We search 11 crystals that contain cadmium for a band gap of 2.008 eV, within 0.100 eV, calculating one candidate at a time with PBE in GPAW. The table below collects the formation energy of each candidate, as earlier calculations give it.

| candidate | structure | formation energy (eV/atom) |
|---|---|---|
| CdPbF4 | P4/mmm | -2.241 |
| Be3CdSe2S2 | P3m1 | -0.765 |
| BaCd2SeC | P3m1 | -0.067 |
| Cd3WPb3Sb2O14 | P321 | -1.320 |
| AlCd3 | P-6m2 | 0.084 |
| Mg3Zn3Cd2O8 | P3m1 | -1.733 |
| ZnCd2TeS2 | Imm2 | -0.581 |
| CdSn2Se3 | P-3m1 | -0.438 |
| Cd3TeSe2 | Immm | -0.400 |
| V2ZnCdO7 | C2 | -1.939 |
| CdO | zinc blende | -0.992 |

We lean on a trend from earlier results. In crystals that contain cadmium, the ones with a higher formation energy mostly show a smaller band gap, and that tells us where to look.

1. We begin with CdSn2Se3 and get 0.000 eV.
2. The result is below the target, so we go for a lower formation energy. With Mg3Zn3Cd2O8, at -1.733 eV/atom, we get 0.680 eV.
3. That lands too low. We choose CdPbF4, which has a lower formation energy of -2.241 eV/atom, and get 2.911 eV.
4. A straight line through the last two results aims at a formation energy near -2.035 eV/atom. So we run V2ZnCdO7, whose formation energy of -1.939 eV/atom is the closest left, and get 2.404 eV.

We stop the search at this point. Every result so far, read together with the search rule, points to a formation energy from -1.939 eV/atom to -1.733 eV/atom. None of the remaining candidates sits in that interval. Of everything we computed, V2ZnCdO7 comes closest with 2.404 eV.